# Which of the crystals that contain vanadium has the desired volume per atom?

Calculations with PBE in VASP are used to identify which of 11 crystals that contain vanadium reaches a volume per atom of 10.1 Å³, within 0.2 Å³, by taking the candidates one at a time.

Below, the candidates are listed together with their mean atomic mass, which is already known.

| candidate | mean atomic mass (u) |
|---|---|
| VPt3 (Cu3Au type) | 159 |
| V2CoRuSi2 (Pmn2_1) | 53 |
| VW2Ge6 (C2/m) | 95 |
| Nb5VN3 (Cm) | 62 |
| HfTiV2O8 (Cmm2) | 38 |
| Hf2V3Ge (P6_3/mmc) | 97 |
| HfTaV2N4 (P3m1) | 65 |
| ZrTaV2Si8 (C222) | 50 |
| VZn4Be8 (I4/mmm) | 30 |
| Er2V12GaGe11 (P-6m2) | 70 |
| ZrV3O8 (P-4m2) | 31 |

In earlier results for crystals that contain vanadium, a higher mean atomic mass has mostly been accompanied by a larger volume per atom. We use this trend to decide which of the candidates to examine. We start with VW2Ge6, for which the calculation gives 15.3 Å³. Since the value lies above the target, we turn to a crystal with a lower mean atomic mass, namely VZn4Be8 with 30 u, and obtain 10.2 Å³. This is within the tolerance around the target of 10.1 Å³, so the crystal sought has been found.